Calculations with VASP 6.6.1, using PBEsol, are employed to determine the biaxial strain in the (010) plane at which the density of Sr2SnS4 (Ama2) equals 3.875 g/cm³ to within 0.010 g/cm³. Calculations are, however, available only at -2.4, -1.2, 0, +1.2 and +2.4 %, so the answer must be drawn from these settings alone.

At 0 %, the calculation yields 3.817 g/cm³. It is known that stretching a crystal usually lowers its density. As the result obtained so far is too low, the search moves accordingly to -1.2 %, where the value is 3.870 g/cm³. This falls within the tolerance, and the search concludes after two runs.